Which of 10 crystals of four elements has an estimated Vickers hardness of 17 GPa, to within 1 GPa? The estimated Vickers hardness is obtained candidate by candidate from PET-MAD-S 1.6 calculations in UPET.

From earlier calculations, the candidates have the following values of volume per atom.

| candidate | volume per atom (Å³) |
|---|---|
| Ga2In2SbAs3 (Pmm2) | 27.06 |
| GaBSbP (P3m1) | 19.16 |
| InBSbP (R3m) | 21.75 |
| AlGa3SbP3 (Amm2) | 22.40 |
| Al6Sb2AsP3 (Pm) | 23.67 |
| Al2Ga3InN6 (P31m) | 11.63 |
| In3AsPN (Imm2) | 22.64 |
| Al4SbAsP2 (Pmm2) | 23.17 |
| Al2GaBSb4 (Cm) | 26.16 |
| Ga5BAs2N4 (P3m1) | 13.36 |

Earlier results for crystals of four elements show that those with a larger volume per atom mostly have a lower estimated Vickers hardness. This trend guides the choice of candidates.

The initial calculation, for AlGa3SbP3, yields 6 GPa.

The value lies below the target. The search therefore moves to Al2Ga3InN6, with a smaller volume per atom of 11.63 Å³, and obtains 16 GPa.

This crystal thus meets the target of 17 GPa within the tolerance and ends the search after two runs.